Screening crystals that contain niobium for a required transverse speed of sound

Using PET-OMat-S in UPET 0.3.1, we calculate the transverse speed of sound of 10 crystals that contain niobium one by one until we find a value within 0.1 km/s of 2.5 km/s.

Previous calculations provide the mean nearest-neighbour distance for every candidate:

| candidate | mean nearest-neighbour distance (Å) |
|---|---|
| NbNiGe (P6_3mc) | 2.4905 |
| TiNbVN3 (P3m1) | 2.1342 |
| NbCo6W (P-6m2) | 2.5001 |
| NbNiRuSi2 (I-4m2) | 2.4249 |
| NbZn2Fe (P4/mmm) | 2.6582 |
| TaNbAlMo3 (Cmm2) | 2.7354 |
| Hf2TaNbWC5 (Cm) | 2.2319 |
| NbCoCu (Imma) | 2.5356 |
| ZrTaNb2Si8 (C222) | 2.5892 |
| ZrTi2NbB8 (Cmmm) | 1.9803 |

We rely on a trend seen earlier for crystals that contain niobium: where the mean nearest-neighbour distance is larger, the transverse speed of sound is mostly lower. This helps decide which candidate comes next.

We start with NbNiRuSi2. It gives 3.0 km/s. Since the value is too high, the next choice is NbCoCu, whose mean nearest-neighbour distance of 2.5356 Å is larger. It yields 2.9 km/s. To bring the value down toward the target, we try a larger mean nearest-neighbour distance. ZrTaNb2Si8, at 2.5892 Å, gives 4.3 km/s. ZrTaNb2Si8 did not follow the rule of thumb and moved the result away from the target. We continue, keeping in mind that mean nearest-neighbour distance is not the whole story. To bring the value down toward the target, we try a larger mean nearest-neighbour distance. TaNbAlMo3, at 2.7354 Å, gives 2.5 km/s. This is close enough to the target, and the search among the candidates ends here after four runs.